Screening crystals that contain indium for a wanted value of the mean nearest-neighbour distance

Target: a mean nearest-neighbour distance of 2.090 Å, within 0.020 Å, among 10 crystals that contain indium. Method: SevenNet-l3i5 in SevenNet, one candidate per run. The table gives the known mean atomic mass of all candidates.

\begin{tabular}{lrr}
\hline
candidate & structure & mean atomic mass (u) \\
\hline
YGaIn2N4 & I-4 & 55.54 \\
Al2Ga2InP5 & Imm2 & 46.31 \\
AlInO3 & Cm & 37.96 \\
Ga2InBAs4 & Pm & 70.60 \\
InBSb2 & R3m & 92.29 \\
Sc6In2O & Fm-3m & 57.26 \\
ScIn3N4 & Cm & 55.68 \\
Al3InN4 & Cmmm & 31.47 \\
AlIn3P4 & P-43m & 61.92 \\
YSc2In2N5 & Cmcm & 47.85 \\
\hline
\end{tabular}

For crystals that contain indium, earlier results suggest that the mean atomic mass and the mean nearest-neighbour distance mostly rise together. Candidates with a higher mean atomic mass are therefore expected to have a larger mean nearest-neighbour distance. Starting with AlInO3, the calculated mean nearest-neighbour distance is 1.906 Å. The value is too low, so the search turns to a higher mean atomic mass: YGaIn2N4, at 55.54 u, gives 2.080 Å. With this the search is complete. This crystal meets the target of 2.090 Å within the tolerance.